# Screening of crystals that contain selenium for a given band gap

From a set of 12 crystals that contain selenium, a crystal with a band gap of 3.6 eV, within 0.1 eV, is to be found. For this, PBEsol0 calculations in VASP 6.6.1 are carried out on one candidate after another. The geometries were not optimized with the present method. They had been relaxed with PBE in advance.

Values of mean atomic mass, already available for each candidate, are as follows.

| candidate | structure | mean atomic mass (u) |
|---|---|---|
| MgCdSe2 | P3m1 | 74 |
| ZnPbSeS | R3m | 96 |
| CuSbSe2 | Pnma | 86 |
| Pb4SeS3 | Pmmm | 125 |
| K2Se | antifluorite | 52 |
| Cd4Te3Se | P-43m | 114 |
| In8Te6SeS | Cmm2 | 112 |
| Pb4SeS3 | I4/mmm | 125 |
| SnPb2SeS2 | I4mm | 113 |
| MgCdSeS | P3m1 | 62 |
| CdSe | zinc blende | 96 |
| Cd2TeSe | P-4m2 | 108 |

In earlier results for crystals that contain selenium, the mean atomic masses and band gaps mostly move in opposite directions: a higher mean atomic mass goes with a smaller band gap. The search draws on this.

The first crystal taken up is MgCdSeS, and its band gap is found to be 2.7 eV. The result lies below the target. Moving to a lower mean atomic mass, the next candidate is K2Se (52 u), which gives 3.6 eV. With this result inside the tolerance, the search identifies this crystal as the one sought.